Using AM05 in VASP 6.6.1, we look for the strain along [100] under uniaxial stress that brings the minimum direct gap of Ba2HfTiO6 (P4/mmm) to 2.165 eV, with a tolerance of 0.009 eV. The available settings are limited to -3.6, -2.4, -1.2 and 0 %.

Our first try is at −1.2 %, which gives 2.320 eV.

That is too high, and a single run doesn't tell us which way to go, so a second run is made at −2.4 %. It gives 2.256 eV.

Drawing a straight line through the last two results, we expect the target near −4.1 %. We take the closest available setting, −3.6 %, and get 2.167 eV.

This lies within the tolerance around the target of 2.165 eV, and the search stops after three runs.